A crystal with a maximum atomic spin moment of 1.96 μB, within 0.06 μB, is sought among 9 crystals of space group Cm. One candidate at a time is calculated with r2SCAN in VASP. All crystal structures had previously been relaxed using PBEsol. We list the density of states near the Fermi level of the candidates in the table below. The values are taken from earlier calculations.

| candidate | DOS within 0.2 eV of the Fermi level (states/eV per atom) |
|---|---|
| FePt3B4 | 0.310 |
| CoCu5Pt | 0.414 |
| NbVSe5 | 0.291 |
| Co4Ni2Ru | 0.962 |
| Fe3CoNi3 | 0.829 |
| CoNi2Ag3 | 0.732 |
| CoNiPt2 | 0.903 |
| Fe3CoPt3 | 0.702 |
| FeNi3B4 | 0.329 |

We rely on a trend found in earlier results for crystals of space group Cm. A higher density of states near the Fermi level there mostly comes with a larger maximum atomic spin moment. This trend informs which candidate to try.

Candidate 1 is FePt3B4. Its maximum atomic spin moment is 1.28 μB. Too low a result calls for a higher density of states near the Fermi level. The candidate CoNi2Ag3, at 0.732 states/eV per atom, gives 1.97 μB. This crystal meets the target within the tolerance. The search is complete.